Searching crystals that contain magnesium for a given formation energy

Which of 14 crystals that contain magnesium has a formation energy of -1.8518 eV/atom, within 0.1000 eV/atom? The formation energy is calculated with PBEsol in the unnamed code, one candidate at a time. The table below lists the mean nearest-neighbour distance of every candidate, taken from earlier calculations.

| candidate | mean nearest-neighbour distance (Å) |
|---|---|
| Mg3ZnF8 (Immm) | 1.9976 |
| Mg6Se5S (R3) | 2.5199 |
| MgCdPb2P4 (I-4) | 2.5571 |
| LiMg14Sn (Amm2) | 3.1218 |
| MgAu2 (cubic Laves) | 2.8729 |
| Mg4HfSiO8 (F-43m) | 1.8710 |
| Mg3ZnSe4 (P-43m) | 2.5007 |
| Mg2GeO4 (I-42d) | 1.8259 |
| MgHg2 (C2/m) | 2.9541 |
| Mg2ZnCdO4 (C2/m) | 2.1495 |
| Mg14GaW (Amm2) | 2.9846 |
| CaMg5GeSnO2 (Amm2) | 2.3230 |
| MgInNi2 (Heusler) | 2.6402 |
| Mg2Sc6O (Fm-3m) | 2.4224 |

For crystals that contain magnesium, earlier results show that mean nearest-neighbour distance and formation energy mostly rise together: a larger mean nearest-neighbour distance usually means a higher formation energy. The choice follows from this.

For the first candidate, Mg3ZnSe4, the calculation gives -1.0652 eV/atom. To bring the value down, we pick a crystal whose mean nearest-neighbour distance is smaller: Mg2ZnCdO4, at 2.1495 Å. The result is -1.9206 eV/atom. Since this result lies within the tolerance, this crystal is the one sought.